Finding the strain along [111] under uniaxial stress that gives Al (fcc) a chosen volume per atom

For Al (fcc), a volume per atom of 16.34 Å³ is targeted, with a tolerance of 0.01 Å³. The strain along [111] under uniaxial stress is varied, and each setting is calculated with EAM in LAMMPS 22 Jul 2025. Each calculation must use one of the settings -2, -1, 0, +1 and +2 %. Settings outside this list are not available.

A first calculation is made at 0 %. It yields 16.39 Å³. The value obtained so far was too high. It is known that stretching a crystal usually gives it more volume. The next run therefore used -2 %, on the side this points to. It gave 16.30 Å³. A straight line through the last two runs reaches the target at about -1.1 %. The nearest available setting is -1 %, which gives 16.34 Å³. With this result, the target of 16.34 Å³ is met within the tolerance. The search is complete.

The complete set of runs is given below in the order of execution.

| strain (%) | volume per atom (Å³) |
|---|---|
| 0 | 16.39 |
| -2 | 16.30 |
| -1 | 16.34 |